The aim here is to find the share of Al replaced by Hg at which the distance to the site's neighbours of Al5CuMo2 (P4/mmm) reaches 2.8463 Å, within 0.0100 Å. This is done with calculations using PET-OMat-S in UPET. It should be kept in mind that runs are possible only at 0, 5, 10 and 20 %.

The first run, at 5 %, gives 2.8176 Å. The value is below the target. Since a single run does not show the direction, a second run at 10 % is needed, and it gives 2.8228 Å. Since the last step was in the right direction but too small, the next run is made at 20 %. The value there is 2.8767 Å. No setting gives a result within the tolerance. The settings 10 % and 20 % are next to each other, and the target of 2.8463 Å falls between their results. Of the two, 10 % comes closest with 2.8228 Å, and a linear interpolation places the target at roughly 14.4 %.

For reference, the runs described so far are summarised below in the order in which they were done.

| share replaced (%) | mean distance to neighbours (Å) |
|---|---|
| 5 | 2.8176 |
| 10 | 2.8228 |
| 20 | 2.8767 |